**Searching crystals that contain iron for a target maximum zone-centre phonon frequency without LO shift**

Candidates from a set of 9 crystals that contain iron are calculated one at a time with MACE-MPA-0 in MACE 0.3.16, until one shows a maximum zone-centre phonon frequency without LO shift of 573 cm⁻¹ within 20 cm⁻¹.

The following table gives the mean atomic mass of each candidate, available before the search.

| candidate | structure | mean atomic mass (u) |
|---|---|---|
| Fe5Pd3Pt2 | R-3m | 98.9 |
| FePtSe2 | P-3m1 | 102.2 |
| Fe2PtSn | F-43m | 106.4 |
| Fe2CoNi4Pt | Pmm2 | 75.1 |
| Cr3FeO6 | R3 | 30.8 |
| Fe9Ni2Pt | P4/mmm | 67.9 |
| KFe2Sb2 | I4/mmm | 78.9 |
| Li4Fe4As3P | Amm2 | 42.2 |
| CrFe2B3 | Amm2 | 32.7 |

Earlier results for crystals that contain iron show that those with a higher mean atomic mass mostly have a lower maximum zone-centre phonon frequency without LO shift, and this trend guides the choice among the candidates.

The search begins with Fe2PtSn, which yields 182 cm⁻¹. To bring the value up, we select Li4Fe4As3P, whose mean atomic mass of 42.2 u is lower, and obtain 343 cm⁻¹. The value falls short of the target, and we choose Cr3FeO6, whose mean atomic mass is lower at 30.8 u. It gives 574 cm⁻¹. The result identifies this crystal as the one sought.